## Screening of crystals that contain carbon by elastic constant C33

Which of 10 crystals that contain carbon has an elastic constant C33 of 488.9 GPa, within 10.0 GPa? Candidates were calculated one at a time with LDA in Quantum ESPRESSO. Values of the mean nearest-neighbour distance from earlier calculations are given below for all candidates.

| candidate | mean nearest-neighbour distance (Å) |
|---|---|
| HfTi2C3 (I4/mmm) | 2.12 |
| TiSi4C5 (R3m) | 1.89 |
| Hf2TaC3 (P-3m1) | 2.25 |
| NbC (WC type) | 2.25 |
| Ti2VC3 (I4/mmm) | 2.07 |
| MgCN2 (R-3m) | 1.46 |
| RbC8 (P6/mmm) | 1.61 |
| Nb2CN (P4/mmm) | 2.19 |
| Zr2CN (P4/mmm) | 2.29 |
| Ti2CN (P4/mmm) | 2.11 |

For crystals that contain carbon, a larger mean nearest-neighbour distance had mostly gone with a higher elastic constant C33 in earlier results, and this was used to decide which candidate to try.

The calculation for HfTi2C3, taken first, gave 581.3 GPa. Too high, so the search moved to a smaller mean nearest-neighbour distance, choosing Ti2VC3 at 2.07 Å. It gave 647.4 GPa. Against the rule of thumb, Ti2VC3 took the result further from the target. The mean nearest-neighbour distance was clearly not the only factor, and the search continued. Being too high, the result pointed to a smaller mean nearest-neighbour distance. TiSi4C5 (1.89 Å) was calculated next and gave 490.1 GPa. This one fell within the tolerance and was taken as the result of the search for 488.9 GPa.